**Selecting from crystals of the CdI2 type by mean nearest-neighbour distance**

Target: a mean nearest-neighbour distance of 2.64 Å within 0.02 Å, among 16 crystals of the CdI2 type. Each candidate is calculated in turn with LDA in GPAW 26.7.0. Already known mean atomic mass per candidate:

| candidate | mean atomic mass (u) |
|---|---|
| Ag2H | 72.25 |
| MnCo2 | 57.60 |
| TiS2 | 37.33 |
| SnSe2 | 92.22 |
| Ni2Pd | 74.60 |
| ZrSe2 | 83.06 |
| NiO2 | 30.23 |
| RuS2 | 55.06 |
| SnO2 | 50.24 |
| ZrS2 | 51.78 |
| ZnSe2 | 74.44 |
| VSe2 | 69.63 |
| NbS2 | 52.34 |
| WMo2 | 125.25 |
| SnTe2 | 124.64 |
| GeSe2 | 76.86 |

In earlier results for crystals of the CdI2 type, mean atomic masses and mean nearest-neighbour distances mostly rise together: a higher mean atomic mass usually means a larger mean nearest-neighbour distance. This guides the choice.

For ZnSe2, the first candidate, mean nearest-neighbour distance is 2.54 Å. Since the result falls short, the next pick has a higher mean atomic mass: ZrSe2 at 83.06 u, yielding 2.65 Å. This crystal is the one looked for, and the search ends here.